# Screening crystals that contain aluminium for a target formation energy

Using CP2K 2026.2 with PBE+D3(BJ), candidates from 10 crystals that contain aluminium are calculated one by one until one has a formation energy of -0.3450 eV/atom within 0.0700 eV/atom.

The volume per atom of each candidate is known from earlier calculations, as listed below.

| candidate | volume per atom (Å³) |
|---|---|
| Al3InSbAs3 (Ima2) | 25.723 |
| LaAlTe3 (I-4m2) | 36.360 |
| Al4SbAs2P (Cm) | 23.604 |
| LuAl2GaO6 (R3) | 10.085 |
| LiAlH2CO5 (Imma) | 9.179 |
| AlGaIn2Se6 (R3) | 23.417 |
| AlIn4B3Sb4As4 (Imm2) | 24.552 |
| Al4Sb3As (Amm2) | 27.619 |
| InAlSb2 (P3m1) | 32.172 |
| AlGaInAs3 (P3m1) | 24.826 |

Guiding the choice is a trend from earlier results for crystals that contain aluminium: those with a larger volume per atom mostly have a higher formation energy.

With LiAlH2CO5 as the starting point, the result is -1.8580 eV/atom. Below target, so the search moves to a larger volume per atom: AlGaIn2Se6 at 23.417 Å³ gives -0.5519 eV/atom. Linear estimate: a volume per atom near 25.672 Å³. The closest remaining candidate is Al3InSbAs3 at 25.723 Å³, which yields -0.2605 eV/atom. Drawing a straight line through the last two points suggests a volume per atom of roughly 25.054 Å³, so AlGaInAs3 (24.826 Å³) is next. It gives -0.2793 eV/atom. That matches the target of -0.3450 eV/atom, so this is the crystal the search was looking for. Total: four runs.